Using GPAW 26.7.0 at the PBEsol level, we search for the strain along [001] under uniaxial stress at which AlP (zinc blende) attains a mean nearest-neighbour distance of 2.3670 Å, to within 0.0005 Å. The settings considered here are limited to -2, -1, 0, +1 and +2 %.

An initial run at -1 % yields 2.3689 Å. The present value is too high. Because stretching a crystal usually moves its atoms apart, the appropriate next setting is -2 %, and this yields 2.3667 Å. Agreement with 2.3670 Å is thus achieved within the tolerance, concluding the search after two runs.